Searching crystals of space group I-4m2 for a target density

We searched 11 crystals of space group I-4m2 for one with a density of 5.1 g/cm³, within 0.1 g/cm³. Each candidate was calculated in turn with PET-OMAD-S in UPET 0.3.1.

The known mean atomic mass of every candidate is listed below.

```
candidate,mean atomic mass (u)
Al3Ga2In2P7,48
Cd4PbSeS4,86
In5Sb2As3,104
SnAs2Te4,111
Al5BiSb4,83
Zn5Te3Se2,87
Sc2GeTe2S2,69
Ga2InAs2P,73
NaLiPdH4,20
LaSiGe,80
GaIn2Sb2P,96
```

The choice of candidates followed a trend from earlier results for crystals of space group I-4m2. In these, the mean atomic mass and the density mostly rise together. For LaSiGe, the first candidate, the density is 6.0 g/cm³. The result exceeds the target. Al3Ga2In2P7, with its lower mean atomic mass of 48 u, gives 3.7 g/cm³. A straight line through the last two results puts the target at a mean atomic mass of about 67 u. Of the remaining candidates, Sc2GeTe2S2 comes nearest (69 u). It gives 4.7 g/cm³. A straight line through the last two results points to a mean atomic mass near 77 u. The nearest candidate left is Ga2InAs2P (73 u), and it gives 5.1 g/cm³. This is the crystal that was sought.